**Looking for the right minimum direct gap among crystals of three elements**

Calculations with WC in Quantum ESPRESSO 7.5 are made one candidate at a time, to find which of 10 crystals of three elements has a minimum direct gap of 0.24 eV, within 0.06 eV. Structural relaxation was done beforehand, with PBE+D3(BJ). The table below lists the mean atomic mass of each candidate, known beforehand.

| candidate | mean atomic mass (u) |
|---|---|
| PbBi6Te10 (R-3m) | 161.0 |
| GaInS2 (P-6m2) | 62.2 |
| GaInSe2 (P-6m2) | 85.6 |
| LaBiO3 (Pmm2) | 79.2 |
| In2SeS (P3m1) | 85.2 |
| MgCdCl4 (C2/m) | 46.4 |
| Ga2SeS (P3m1) | 62.6 |
| Hf2TiS6 (C2/m) | 66.4 |
| WSeS (P3m1) | 98.3 |
| ScBiO3 (Pmm2) | 60.4 |

Guided by earlier results for crystals of three elements, the search relies on the finding that those with a higher mean atomic mass mostly show a smaller minimum direct gap. The first candidate is MgCdCl4, and its minimum direct gap comes out as 3.96 eV. Too high, then. Next is PbBi6Te10, whose mean atomic mass of 161.0 u is higher, and it yields 0.26 eV. This is the crystal the search was looking for, found after two runs.